# Locating a target ionisation energy among films that contain zinc

Which of the 10 films that contain zinc reaches an ionisation energy of 5.9 eV, within 0.1 eV? To answer this, vdW-DF-cx calculations in SIESTA are run for one candidate at a time. The crystal structures had been relaxed with PBE before these calculations. For each candidate, the band gap is already known from earlier calculations:

| candidate | crystal structure | film | band gap (eV) |
|---|---|---|---|
| Zn2CdHgS4(11-20) | P3m1 | 4.0 Å | 2.50 |
| ZnBe3Te2S2(11-20) | R3m | 3.8 Å | 3.28 |
| CaZn2Sb2(10-11) | – | 14 Å, Zn at the surface | 0.45 |
| Mg4ZnS5(100) | C2/m | 5.3 Å | 1.60 |
| Ca2Zn3CdSb4(10-11) | – | 14 Å, Cd at the surface | 0.52 |
| Ca2Zn3SnSb4(10-11) | – | 14 Å, Sn at the surface | 0.48 |
| ZnSiN2(11-20) | R3m | 4.6 Å | 1.01 |
| Ca2MgZn3Sb4(10-11) | – | 14 Å, Mg at the surface | 0.56 |
| MgZn4CdO6(010) | Cm | 15.1 Å | 1.23 |
| MgZn2Te3(11-20) | P3m1 | 6.7 Å | 2.18 |

In earlier results for films that contain zinc, the ionisation energy is mostly higher where the band gap is larger. This is used to choose the next candidate.

First in line is CaZn2Sb2(10-11), whose ionisation energy is 3.9 eV. The value lies below the target, so the search turns to a larger band gap and takes MgZn2Te3(11-20), at 2.18 eV. This gives 5.4 eV. Linear estimation from the last two results suggests a band gap of about 2.76 eV. With 2.50 eV, Zn2CdHgS4(11-20) is the nearest candidate left. It yields 5.9 eV. With this result, the crystal sought has been found.